Matching a specified formation energy among crystals of space group I-4m2

Objective: identify which of 14 crystals of space group I-4m2 has a formation energy of -0.6477 eV/atom, within 0.0800 eV/atom. The formation energy is calculated for one candidate at a time with PBE in GPAW 26.7.0.

Values of mean nearest-neighbour distance for all candidates are available from earlier calculations and are given in the table.

| candidate | mean nearest-neighbour distance (Å) |
|---|---|
| TiMoC | 2.048 |
| PdPtSi | 2.486 |
| MgCuAsCl | 2.578 |
| Al2GaSb2As | 2.602 |
| GaGeBiS4 | 2.591 |
| ZrGeO4 | 1.952 |
| NbMoO4 | 2.027 |
| GaGeBiSe4 | 2.742 |
| ScBSe3 | 2.323 |
| Al2GaAsP2 | 2.410 |
| In3AsP2 | 2.597 |
| Cs2RbGa9 | 2.871 |
| Al2InSbAs2 | 2.571 |
| GaGeBiTe4 | 2.958 |

Selection rule, valid for crystals of space group I-4m2: a larger mean nearest-neighbour distance mostly indicates a higher formation energy, according to earlier results.

Run 1, Al2InSbAs2: -0.2822 eV/atom. To lower the result, PdPtSi is chosen, whose mean nearest-neighbour distance is smaller (2.486 Å). Its value is -0.6609 eV/atom. This crystal is the one sought, and the search ends.